The goal is to find the biaxial strain in the (001) plane that brings the density of Nd2CuO4 (I4/mmm) to 7.42 g/cm³, with a tolerance of 0.02 g/cm³. Each run is an r2SCAN calculation in the unnamed code. The settings you can choose from are -1.5, -0.75, 0, +0.75 and +1.5 %, and nothing in between can be run.

Starting at 0 %, we obtain 7.50 g/cm³.

We move to +0.75 %, since the value so far is too high and stretching a crystal usually lowers its density. This run gives 7.42 g/cm³. This lies within the tolerance of the target, so no further runs are needed.